### Tuning of the minimum direct gap of Zr2HfTiO8 (C222) by biaxial strain in the (001) plane

For Zr2HfTiO8 (C222), the biaxial strain in the (001) plane giving a minimum direct gap of 3.921 eV within 0.005 eV is located with mBJ calculations in VASP 6.6.1. Relaxation of the crystal structures had been carried out with PBEsol in advance. The settings available for runs are limited to -3, -2, -1 and 0 %.

A first run is made at -2 %, giving 3.960 eV. Since the result is too high and one run does not show the direction, -3 % is tried next. The result is 3.921 eV. With this, 3.921 eV is matched within the tolerance after two runs, and the search is closed.